Selecting from crystals that contain zinc by minimum direct gap

Which of 13 crystals that contain zinc has a minimum direct gap of 0.53 eV, within 0.10 eV? The minimum direct gap is calculated for one candidate at a time with WC in SIESTA. Prior to these calculations, the structures were relaxed with PBEsol.

The mean atomic mass of each candidate is already known and is listed below.

| candidate | structure | mean atomic mass (u) |
|---|---|---|
| Mg5Zn2O7 | C2/m | 26.02 |
| Zn2Sn5O7 | C2/m | 59.74 |
| ZnSb | Pbca | 93.57 |
| Sr2ZnH6 | I4/mmm | 27.41 |
| ZnCd2SeS2 | Imm2 | 72.22 |
| ZnCd3Se3S | Cm | 83.95 |
| ZnBe3Se2S2 | R3m | 39.31 |
| Mg2Zn3S5 | R3m | 40.51 |
| TiZnO3 | R-3 | 32.25 |
| Mg3Zn2O5 | I4/mmm | 28.37 |
| ZnO | P4_2/mnm | 40.69 |
| MgZnCdO3 | Cmc2_1 | 41.68 |
| ZnS | NiAs type | 48.72 |

In crystals that contain zinc, as earlier results show, those with a higher mean atomic mass mostly have a smaller minimum direct gap. The search is directed accordingly.

1. We start with Mg5Zn2O7, which gives 3.63 eV.
2. The result lies above the target. Moving to a higher mean atomic mass, we calculate ZnCd3Se3S (mean atomic mass 83.95 u) and find 0.76 eV.
3. From the last two results, a linear estimate suggests a mean atomic mass of about 88.59 u. We therefore calculate ZnSb, whose mean atomic mass of 93.57 u is the closest left, and obtain 0.50 eV.

With this result, the crystal sought has been found, after three runs in total.